# The pressure required for a given elastic constant C12 of LaZn (CsCl type)

For LaZn (CsCl type), the pressure is sought at which the elastic constant C12 equals 44 GPa, within 1 GPa. Calculations with PBEsol, carried out in VASP, provide the answer. Calculations can be performed only at the following settings: 0, 2, 4 and 6 GPa.

A first calculation at 2 GPa yields 51 GPa. As the result is too high and its dependence on the setting is not yet known, a second run is carried out at 6 GPa. The value obtained is 68 GPa. On a linear estimate from the preceding two runs, the target should be met near 0.4 GPa. The next run is at 0 GPa, the nearest setting available, and gives 43 GPa. The deviation from the target is within the tolerance, and the search ends here.